At which biaxial strain in the (001) plane does the mean nearest-neighbour distance of RuSb2 (Pnnm) reach 2.67 Å, within 0.01 Å? Calculations with vdW-DF-C09 in SIESTA answer this. Only the settings -2.4, -1.2, 0, +1.2 and +2.4 % are available for calculation.

The search opens at -1.2 % with a result of 2.61 Å. So far the result is too low, and physics points the way: stretching a crystal usually moves its atoms apart. The search therefore tries 0 % and obtains 2.64 Å. A straight line through the last two runs reaches the target at about +1.2 %. The nearest available setting is +1.2 %, and it gives 2.67 Å. That is within the tolerance, so the search stops here.